The aim is to find, among 13 crystals that contain aluminium, one with a Debye temperature of 438.46 K (tolerance 20.00 K). Each candidate is calculated in turn with PET-OMat-S in UPET.

The mean atomic mass is already known for all candidates:

| candidate | mean atomic mass (u) |
|---|---|
| AlCoCu (half-Heusler) | 49.82 |
| Al9Co4Ni2 (R3) | 39.73 |
| AlGa3In2N6 (Cm) | 45.82 |
| Al2In3BSb3P3 (P31m) | 72.29 |
| AlGaAu (half-Heusler) | 97.89 |
| Al4GaAs5 (R3m) | 55.23 |
| Li2AlGaO4 (C2/m) | 21.82 |
| Al3Ga2In3As6P2 (Pm) | 67.27 |
| AlGaSbAs (Pmm2) | 73.35 |
| AlB3As4 (Amm2) | 44.89 |
| Mn2Al4GaNi (Pmmm) | 43.28 |
| AlGaIn8As8P2 (Pm) | 83.83 |
| AlGa6As4P3 (R3m) | 59.85 |

Earlier results show that, for crystals that contain aluminium, the Debye temperature is mostly lower when the mean atomic mass is higher. This guides which candidate comes next.

First up is Al3Ga2In3As6P2: 313.96 K. Since the value is too low, we pick Al4GaAs5 with its lower mean atomic mass (55.23 u) and obtain 369.10 K. By a straight line through the last two results, the target lies at a mean atomic mass of about 40.09 u. The closest remaining crystal, Al9Co4Ni2 (39.73 u), gives 550.22 K. From a straight line through the last two points, the mean atomic mass should be near 49.29 u. We choose AlCoCu, with 49.82 u, and obtain 112.73 K. A straight line through the last two results puts the target at a mean atomic mass of about 42.31 u. Closest among those left is Mn2Al4GaNi (43.28 u), which gives 435.55 K. That matches 438.46 K within tolerance, and this crystal is the one looked for, found after five runs.